### Biaxial strain in the (0001) plane required for a given band gap of Ga8Se5S3 (P3m1)

For Ga8Se5S3 (P3m1), the biaxial strain in the (0001) plane is varied until the calculated band gap equals 1.72 eV within 0.03 eV. All runs use r2SCAN+D3(BJ) in GPAW. Only the following settings can be evaluated: -1, 0, +1 and +2 %.

At 0 %, the initial run gives 1.61 eV. Since the result falls short of the target and the direction is not yet known, a further run is made at -1 %, giving 1.70 eV. The result agrees with the target of 1.72 eV within the tolerance, so no further runs are needed.